Calculations with HSE06 in VASP determine at which pressure the minimum direct gap of Mg2Si (antifluorite) comes to 2.71 eV within 0.01 eV. Before computing these values, we optimize the structures with r2SCAN. The available settings are limited to 0, 1, 2 and 3 GPa.

A first run at 0 GPa gives a value of 2.61 eV.

The result at the extreme setting lies below the target, which leaves settings on a single side. Of these, 2 GPa is the next to run, and it returns 2.78 eV.

The last two runs define a straight line that meets the target at about 1.2 GPa. We therefore calculate at 1 GPa, the nearest option, which gives 2.71 eV.

This value is within the tolerance, which ends the search.